### Search over biaxial strain in the (001) plane for a wanted density of Si2Ge3Sn (I-4m2)

The aim was to find the biaxial strain in the (001) plane at which the density of Si2Ge3Sn (I-4m2) reached 4.35 g/cm³, within 0.01 g/cm³. Calculations with PBE in the unnamed code were used to answer this. Only the settings 0, +1, +2 and +3 % were available for the runs.

Starting at 0 %, the calculated value was 4.46 g/cm³.

The run left the value too high. As stretching a crystal usually lowers its density, the setting was moved to +1 %, and the result was 4.41 g/cm³.

The last two runs, joined by a straight line, pointed to about +2.2 %. At +2 %, the closest available setting, the result was 4.35 g/cm³.

The tolerance was met at this point, and the search ended.